The search seeks, among 10 crystals of space group Pmmm, one with a volume per atom of 10.8 Å³ to within 0.5 Å³, calculating each candidate in turn with PET-OMat-S in UPET.

Known values of mean atomic mass for the candidates are as follows.

```
candidate	mean atomic mass (u)
HfNb3O8	49
Nb3WO8	49
SnSiO4	35
Na2In3Sn2Pb	104
MnCoNi2	58
Ti2ZnSn	70
MnFe2Co4Ni5	58
NaLi3H4	6
Ni2CuIr	93
CdSnS2	74
```

Candidates are selected according to a trend among crystals of space group Pmmm: earlier results show that a higher mean atomic mass mostly goes with a larger volume per atom.

The first candidate, Ti2ZnSn, gives a volume per atom of 17.5 Å³.

Too high, so the search turns to a lower mean atomic mass, choosing SnSiO4 (35 u), which gives 10.4 Å³.

The search ends here, as this crystal fulfils the requirement.